For Mn (bcc), the pressure is changed until the density is 8.756 g/cm³, within 0.020 g/cm³. All runs are done with PBEsol in VASP 6.6.1. Only the values 0, 3, 6 and 9 GPa can be sampled in the calculations.

The first run, at 6 GPa, gives 8.897 g/cm³. The last value was too high. It is known that pressure raises the density. This points to 0 GPa as the next setting. The run gave 8.704 g/cm³. A straight line through the last two runs reaches the target at about 1.6 GPa. The nearest available setting is 3 GPa, which gives 8.799 g/cm³. We found no setting that fits. 0 GPa and 3 GPa are neighbouring settings, and their results bracket the target of 8.756 g/cm³. Both fall outside the tolerance. 3 GPa gives the closest value, 8.799 g/cm³. A straight line between the two results meets the target at about 1.6 GPa.